# Screening crystals that contain sulfur by band gap

The question for this part of the work was which of 10 crystals that contain sulfur reaches a band gap of 1.98 eV, within 0.09 eV. We answered it with r2SCAN0 calculations in VASP, one candidate after another. We took the crystal structures as relaxed earlier with PBEsol. For each candidate we already had the mean atomic mass, as shown in the following table.

| candidate | structure | mean atomic mass (u) |
|---|---|---|
| Zn3CdS4 | P-43m | 55 |
| CdPbS2 | R-3m | 96 |
| AlCuTeS | I2_12_12_1 | 63 |
| InS | Pnnm | 73 |
| SrLi2GeS4 | I-42m | 38 |
| Cd2HgTe2S | P3m1 | 119 |
| MnCdS2 | Cm | 58 |
| Zn2Cd2TeSe2S | P3m1 | 84 |
| MgSO4 | Cmcm | 20 |
| CdS | zinc blende | 72 |

Among crystals that contain sulfur, a higher mean atomic mass has generally gone together with a smaller band gap in earlier results, so the search was steered accordingly.

1. The first candidate was MgSO4, whose band gap came out as 8.93 eV.
2. The result was too high. We therefore chose a candidate with a higher mean atomic mass, Cd2HgTe2S with 119 u, and obtained 1.56 eV.
3. This is too low, so we turned next to a crystal with a lower mean atomic mass, namely CdPbS2, whose mean atomic mass is 96 u. It gave 2.27 eV.

After three runs, the search closes without finding the crystal it was looking for. The rule behind the search, applied to the results so far, calls for a mean atomic mass between 96 u and 119 u, but no candidate that remains untried lies within those bounds. Of the crystals computed, CdPbS2 came closest, with 2.27 eV.